# Tuning the mean nearest-neighbour distance of WO3 (P4/ncc) by share of W replaced by Mo

We run the unnamed code with r2SCAN+rVV10 at several values of the share of W replaced by Mo until the mean nearest-neighbour distance of WO3 (P4/ncc) lies within 0.001 Å of 1.805 Å. We restrict the calculations to the settings 0, 25, 50, 75 and 100 %, since the setup admits no others.

The first run, at 100 %, gives 1.796 Å. The first run uses the outermost setting and returns a value that is too low, so every remaining candidate lies on one side of it. The next run uses 75 % and gives 1.800 Å. Drawing a straight line through the last two results, we expect the target at about 44 %. The run at 50 %, the nearest setting, yields 1.805 Å. The result meets the target of 1.805 Å within the tolerance, so the search stops here.